One of 8 crystals of space group Pmmm is to be found whose bulk modulus is 173.8 GPa, to within 6.0 GPa. PET-OMat-S calculations in UPET treat one candidate at a time.

Each candidate's volume per atom, as found in earlier calculations, is given in the table.

```
candidate  volume per atom (Å³)
CsGeI2Cl                   39.3
CsSnI2Cl                   44.1
TaNbMo2                    16.9
MnPd2Ru                    14.6
TiZnNi2                    12.8
MnCo3                      10.8
MnFeCoPd                   13.4
CsPbI2Cl                   45.7
```

Guide: among crystals of space group Pmmm, earlier results link a larger volume per atom with a lower bulk modulus in most cases. The first candidate is CsPbI2Cl. Its bulk modulus comes out as 14.5 GPa. Since the value is too low, the next candidate has a smaller volume per atom: MnPd2Ru, with 14.6 Å³. Result: 170.2 GPa. That is the crystal we were looking for, found after two runs.